The search covers 9 crystals of space group P4/nmm and stops at one whose formation energy is −0.39 eV/atom, within 0.07 eV/atom. Calculations use r2SCAN in the unnamed code, one candidate per run. Earlier calculations give the volume per atom of each candidate, listed below.

```
candidate,volume per atom (Å³)
CaCdO2,13.371
TiVN,10.977
TiVC,11.616
CdCoO2,11.366
TaPd,16.388
TiVAs,15.962
CdHgO2,13.716
TaRh,16.026
CeSnO4,12.180
```

Earlier results for crystals of space group P4/nmm show that those with a larger volume per atom mostly have a higher formation energy. The search uses this to choose the next candidate. The first run, for TiVAs, yields a formation energy of −0.51 eV/atom. Too low. The next candidate, TaPd, has a larger volume per atom of 16.388 Å³ and gives −0.38 eV/atom. The value meets the target −0.39 eV/atom within the tolerance, so this crystal is the result of the search.